Calculations with PBEsol in Quantum ESPRESSO 7.5 are used to identify which of 11 crystals that contain vanadium has a formation energy of −2.1782 eV/atom, within 0.0800 eV/atom. The candidates are treated one at a time.

The known mean atomic masses of the candidates are listed in the table below.

<table>
<tr><th>candidate</th><th>structure</th><th>mean atomic mass (u)</th></tr>
<tr><td>VO2</td><td>P2_1/c</td><td>27.65</td></tr>
<tr><td>TaVS5</td><td>I4mm</td><td>56.03</td></tr>
<tr><td>VMoTe4</td><td>P2/m</td><td>109.55</td></tr>
<tr><td>Ti4V3N7</td><td>C2/m</td><td>31.60</td></tr>
<tr><td>NaVNiO4</td><td>Cmcm</td><td>28.09</td></tr>
<tr><td>VGeO4</td><td>P-42_1m</td><td>31.26</td></tr>
<tr><td>Na2VMn3O8</td><td>R-3m</td><td>27.84</td></tr>
<tr><td>VSnH</td><td>P-6m2</td><td>56.89</td></tr>
<tr><td>Ta2VMoC4</td><td>R-3m</td><td>69.60</td></tr>
<tr><td>Hf2VMn4W</td><td>R-3m</td><td>101.44</td></tr>
<tr><td>TaVCN</td><td>P31m</td><td>64.48</td></tr>
</table>

Earlier results for crystals that contain vanadium show that those with a higher mean atomic mass mostly have a higher formation energy. This guides the choice of candidates.

For VSnH, the first candidate, the calculated formation energy is −0.0594 eV/atom. As the value exceeds the target, the next candidate is chosen with a lower mean atomic mass. This is Na2VMn3O8 (27.84 u), which yields −1.8710 eV/atom. This is too high, so a crystal with a lower mean atomic mass is taken next: VO2, whose mean atomic mass is 27.65 u. It gives −2.3761 eV/atom. The search ends here without a match. Taken together with the guiding rule, the results so far place the mean atomic mass of the wanted crystal between 27.65 u and 27.84 u, yet none of the untried candidates falls in this interval. The closest result, obtained after three runs, was that of VO2, at −2.3761 eV/atom.